### The density of ZnAl (R-3m) as a function of biaxial strain in the (0001) plane: work so far

At which biaxial strain in the (0001) plane does ZnAl (R-3m) reach a density of 4.973 g/cm³, within 0.005 g/cm³? We settle this with PET-OMAD-S calculations done in UPET. We can run the calculation at 0, +1, +2 and +3 %, but not at settings between these values.

Our first calculation was done at 0 %. It gives 5.008 g/cm³. Our current value was too high. Physics helps here: stretching a crystal usually lowers its density. That fixes the side of the next setting, +2 %, and the run there gave 4.952 g/cm³. A linear estimate from the two most recent runs gives about +1.3 %. The nearest available setting is +1 %, which yields 4.975 g/cm³. This lies close enough to the target value of 4.973 g/cm³, so no further runs are needed.

All runs mentioned above appear in the table below, in the same order in which they were made.

```
strain (%)  density (g/cm³)
0                     5.008
2                     4.952
1                     4.975
```